Tuning the volume per atom of Na2CaOF2 (P4/mmm) by biaxial strain in the (001) plane

Using CP2K with PBE, we searched for the biaxial strain in the (001) plane that brought the volume per atom of Na2CaOF2 (P4/mmm) to 17.00 Å³, within a tolerance of 0.03 Å³. Only the settings -1, -0.5, 0, +0.5 and +1 % were available for the calculations.

The search began at +0.5 %, which gave 17.23 Å³. Because stretching a crystal usually gives it more volume and the last result was too high, the search proceeded to -0.5 %. This run gave 16.95 Å³. Since the target fell between the values obtained at -0.5 % and +0.5 %, an intermediate run at 0 % followed and yielded 17.09 Å³. Between -0.5 % and 0 %, two adjacent settings, the result crossed the target of 17.00 Å³ without either value falling within the tolerance. The nearest result, 16.95 Å³, was obtained with -0.5 %. By linear interpolation, the target corresponded to about -0.32 %.